Selection of a crystal of prescribed minimum direct gap from crystals of two elements

For 14 crystals of two elements, the minimum direct gap is computed candidate by candidate with HSE06 in PySCF until one reaches 1.382 eV within 0.300 eV. Geometries were taken from a preceding PBE relaxation.

For guidance, the already known mean atomic mass of the candidates is tabulated below.

| candidate | structure | mean atomic mass (u) |
|---|---|---|
| SiGe | P-3m1 | 50 |
| ZnTe | wurtzite | 96 |
| AuBr | I4_1/amd | 138 |
| HgTe | P3_221 | 164 |
| LiCl | zinc blende | 21 |
| SiSn | wurtzite | 73 |
| PbF2 | fluorite | 82 |
| SrS | rock salt | 60 |
| LiF | rock salt | 13 |
| Si3Sn | P3m1 | 51 |
| TiO2 | fluorite | 27 |
| AlN | NiAs type | 20 |
| AlSb | wurtzite | 74 |
| AlCl3 | R-3c | 33 |

Candidates are ordered using a trend found earlier for crystals of two elements, in which a higher mean atomic mass mostly goes with a smaller minimum direct gap.

The first candidate, AlN, gives a minimum direct gap of 6.254 eV. This is above the target, so the next candidate has a higher mean atomic mass: ZnTe, with a mean atomic mass of 96 u. It gives 1.768 eV. Since the result is too high, the next candidate has a higher mean atomic mass. AuBr, with 138 u, gives 2.703 eV. Contrary to the rule, the result for AuBr is further from the target. Mean atomic mass therefore does not fully control the result. The next candidate, HgTe, has a higher mean atomic mass of 164 u, chosen because the last result was too high. Its result is 1.278 eV. The target of 1.382 eV is met by HgTe, with 1.278 eV, after four runs in total.